Which of 13 films that contain phosphorus has an electron affinity of 4.02 eV, within 0.03 eV? The electron affinity is calculated with LDA in VASP 6.6.1, one candidate at a time. Structures used here come from an earlier relaxation with r2SCAN. The following values of band gap come from earlier calculations on the candidates.

\begin{tabular}{lrrr}
\hline
candidate & crystal structure & film & band gap (eV) \\
\hline
BiPO4(001) & Cmcm & 14.4 Å & 3.7 \\
Ga2PN(11-20) & R3m & 5.3 Å & 0.6 \\
In3SbAsP(100) & Imm2 & 8.7 Å & 0.5 \\
In2AsP(11-20) & R3m & 8.5 Å & 0.9 \\
Al4As3P(010) & Cm & 7.9 Å & 1.7 \\
Al3GaP2N2(11-20) & P3m1 & 8.7 Å & 0.9 \\
AlGa3InP5(11-20) & R3m & 7.8 Å & 1.2 \\
Al4SbAsP2(11-20) & R3m & 8.1 Å & 0.9 \\
HgP4(010) & P2\_1/c & 15.6 Å & 0.4 \\
In3AsPN(11-20) & P3m1 & 7.9 Å & 0.6 \\
Al2SbP(11-20) & P3m1 & 6.1 Å & 0.5 \\
Al4GaAsP4(11-20) & R3m & 5.8 Å & 0.4 \\
ZnSnAsP(010) & Cc & 12.2 Å & 0.5 \\
\hline
\end{tabular}

Earlier data on films that contain phosphorus show that the electron affinity is mostly smaller where the band gap is larger. This holds for films that contain phosphorus and directs the search.

The search starts with BiPO4(001), which gives 3.76 eV.

Too low, so the search moves to a smaller band gap. Al4As3P(010), with 1.7 eV, gives 4.02 eV.

This crystal meets the target of 4.02 eV, so the search stops here.